Among 11 crystals of space group P6_3/mmc that contain magnesium, one with an elastic constant C12 of 25.96 GPa (within 0.90 GPa) is sought. Candidates are calculated one after the other with PBEsol in VASP 6.6.1. For each candidate, mean nearest-neighbour distance is already known from earlier calculations and is listed here:

```
candidate,mean nearest-neighbour distance (Å)
Li2MgPb,2.833
Mg3Cd,3.073
Mg3In,3.139
BaMg2,3.376
Li2MgSn,2.800
MgHfSi,2.703
Mg,3.156
Mg3Be,2.867
Li2MgGa,2.668
SrMg2,3.321
Li2MgCd,2.746
```

Among crystals of space group P6_3/mmc that contain magnesium, elastic constant C12 mostly falls as mean nearest-neighbour distance rises according to earlier results. This trend was used to pick the next candidate.

Starting with BaMg2, a value of 14.72 GPa is found. The value is too low. A candidate with a smaller mean nearest-neighbour distance, Mg3In at 3.139 Å, was calculated next and yields 32.73 GPa. Taking the last two results as a straight line, the target corresponds to a mean nearest-neighbour distance of roughly 3.228 Å. Mg (3.156 Å) is the nearest remaining candidate, and 25.97 GPa is obtained for it. The search therefore stops here, since this is the crystal that was sought.